Here, 12 crystals of three elements are candidates, and the task is to find one whose minimum direct gap is 2.28 eV, within 0.20 eV. Minimum direct gap is calculated for each in turn with PBE0 in VASP. All calculations start from structures relaxed with PBE.

The table lists the mean atomic mass of each candidate, which is already known.

```
candidate         structure  mean atomic mass (u)
YbNbO4                 Cmmm                 54.99
BaZrO3     cubic perovskite                 55.31
Cd2TeSe                P3m1                107.85
Ga3AsP2               I-4m2                 57.67
TiSnO4                I-4m2                 38.43
Li8PbO6                 R-3                 23.91
ScBO3                  R-3c                 20.75
Na5AgF6                P2/m                 28.07
Cd4HgS5               I-4m2                 81.05
Mg3Al2N4               C2/c                 20.32
MgSnO3                  R-3                 38.20
CsNbF6                  R-3                 42.48
```

Guiding the choice here is a trend from earlier results for crystals of three elements, in which a higher mean atomic mass mostly comes with a smaller minimum direct gap.

1. Starting with TiSnO4, the minimum direct gap comes out as 4.95 eV.
2. Ga3AsP2 follows, as its mean atomic mass of 57.67 u is higher and the last result was too high. The result is 2.60 eV.
3. Since the result is too high, Cd4HgS5 is chosen for its higher mean atomic mass (81.05 u). It gives 2.18 eV.

With the target of 2.28 eV met within the tolerance, this crystal is the one that was looked for.